**Finding the biaxial strain in the (0001) plane that gives Ba2SO (R-3m) a wanted electronic permittivity**

Question: what biaxial strain in the (0001) plane gives Ba2SO (R-3m) an electronic permittivity of 4.953, within 0.004? Runs at several settings with PBEsol in VASP answer it. Possible runs are restricted to the settings -1, 0, +1 and +2 %.

The first run, at 0 %, gives 4.917.
The value is below the target. With a single point the direction is not yet known, so we try +1 % next and get 4.887.
From the last two results, a straight line meets the target at roughly -1.2 %. The run at -1 %, the closest available, gives 4.954.
That is within tolerance: -1 % gives 4.954, after three runs in all.